A minimum optical phonon frequency of 162 cm⁻¹, within 8 cm⁻¹, is the target for a search among 9 crystals of space group P-3m1. The calculations use LDA in SIESTA 5.4.2, one candidate after another.

The following table lists the bulk modulus for every candidate, taken from earlier calculations.

| candidate | bulk modulus (GPa) |
|---|---|
| Ge2Bi2Se5 | 53.3 |
| Mg3Bi2 | 43.3 |
| PtPb2 | 61.8 |
| HfTiS4 | 44.0 |
| NbVN2 | 355.9 |
| ZrMoN2 | 316.1 |
| AlIn2As3 | 78.4 |
| HfMoN2 | 329.7 |
| TiMoN2 | 359.2 |

For crystals of space group P-3m1, earlier results link a higher bulk modulus to a higher minimum optical phonon frequency in most cases. The choice of the next candidate follows this trend.

The search starts with NbVN2, which gives 249 cm⁻¹.

Since the value lies above the target, HfMoN2 is chosen next for its lower bulk modulus of 329.7 GPa. It yields 160 cm⁻¹.

This crystal meets the target of 162 cm⁻¹ within the tolerance and is the one that was looked for.